The aim here is to find the strain along [0001] under uniaxial stress at which the volume per atom of Al4Ni3Pt (R3) reaches 12.652 Å³, within 0.004 Å³. Calculations with PET-OMAD-S in UPET 0.3.1 provide the answer. Because runs can only be performed at -1, -0.5, 0, +0.5 and +1 %, the question comes down to choosing among these settings.

Starting at 0 %, the calculation returns 12.675 Å³. It is known that stretching a crystal usually gives it more volume. Since the value found so far is too high, the search shifts accordingly to -0.5 %, where the result is 12.653 Å³. That is within the tolerance, so the search ends there, after two runs.